Among 12 crystals of space group Cmcm that contain oxygen, we search for one with a minimum direct gap of 3.129 eV, within 0.200 eV. Candidates are calculated one at a time with r2SCAN in the unnamed plane-wave code. The mean nearest-neighbour distance of each candidate is known from earlier calculations:

```
candidate  mean nearest-neighbour distance (Å)
SrBiIO2                                  2.541
K2PbO3                                   2.263
Rb2PbO3                                  2.326
Ti3N2O3                                  1.956
LiH2ClO                                  1.431
K2CrO4                                   1.947
BaCaSO                                   2.516
ZrAl2O5                                  1.883
Cs2PbO3                                  2.403
CaCo2O4                                  1.959
Na2WO4                                   1.924
MgSiO3                                   1.844
```

For crystals of space group Cmcm that contain oxygen, earlier results show that a larger mean nearest-neighbour distance mostly goes with a smaller minimum direct gap, and the choice of candidates follows this.

We start with LiH2ClO, which gives 6.166 eV. The result is too high. Next is CaCo2O4, whose mean nearest-neighbour distance is larger (1.959 Å), giving 0.956 eV. The last two results, joined by a straight line, point to a mean nearest-neighbour distance of about 1.739 Å. The nearest candidate left is MgSiO3 (1.844 Å), which gives 6.022 eV. Linear estimation from the last two results suggests a mean nearest-neighbour distance near 1.910 Å. Among the remaining crystals, Na2WO4 with 1.924 Å is closest and gives 5.317 eV. This is too high, so a crystal with a larger mean nearest-neighbour distance is next: Ti3N2O3, at 1.956 Å. It gives 1.949 eV. Too low, so we move to a smaller mean nearest-neighbour distance: K2CrO4, with 1.947 Å, gives 3.436 eV. The search closes without a hit. Its rule and the data so far call for a mean nearest-neighbour distance in the range 1.947 Å to 1.956 Å to reach 3.129 eV. No untried candidate lies in that range. The best result, from six runs, was 3.436 eV for K2CrO4.